**Ionisation energy among films that contain cadmium**

Exercise: which of 13 films that contain cadmium has an ionisation energy of 5.516 eV, within 0.030 eV? The ionisation energy is calculated one candidate at a time with r2SCAN in the unnamed code. The band gap of each candidate is known from earlier calculations and is listed below.

```
candidate          crystal structure    film  band gap (eV)
ZnCdSeS(11-20)                   R3m   4.0 Å            2.7
CdSe(110)                zinc blende   4.4 Å            2.3
CdGeAsP(11-20)                   R3m   4.1 Å            1.3
CdHgS2(100)                   Pna2_1  14.3 Å            1.2
Zn4CdTe4Se(100)                 Imm2   4.3 Å            2.7
CdTe(11-20)                 wurtzite  11.7 Å            1.9
Ba2CdAs2(100)                 Cmc2_1   9.1 Å            0.8
CdHgTeS(11-20)                   R3m   8.7 Å            1.3
V2Cd2O7(110)                    C2/m  16.6 Å            3.0
Be3CdSeS3(11-20)                 R3m   9.0 Å            2.2
Mg2CdHgTe4(11-20)               P3m1   6.9 Å            2.2
Cd2Hg3Te3Se2(010)                 Cm   4.6 Å            1.8
Cd5SeS4(11-20)                   R3m   6.2 Å            2.1
```

Earlier results for films that contain cadmium show that those with a larger band gap mostly have a higher ionisation energy. This guides the choice of the next candidate. The first candidate is CdTe(11-20). Its ionisation energy comes out as 5.625 eV. The value exceeds the target, so the choice moves to a smaller band gap. Cd2Hg3Te3Se2(010) (1.8 eV) gives 5.497 eV. The search therefore ends with this crystal.